### Finding the biaxial strain in the (001) plane that gives SnSiO4 (Pmn2_1) a chosen mean nearest-neighbour distance

At what biaxial strain in the (001) plane does the mean nearest-neighbour distance of SnSiO4 (Pmn2_1) come to 1.8776 Å, give or take 0.0006 Å? This search answers the question with PBE calculations run in VASP 6.6.1. Runs are available at -2.4, -1.2, 0, +1.2 and +2.4 % and at no other settings.

Starting at 0 %, we get a result of 1.8750 Å. The value obtained so far is too low. Since stretching a crystal usually moves its atoms apart, the next run uses +1.2 %, which gives 1.8780 Å. The result is close enough to the target of 1.8776 Å, and no further runs are needed. An interpolation between the runs suggests that the value would be exactly 1.8776 Å at about +1.04 %.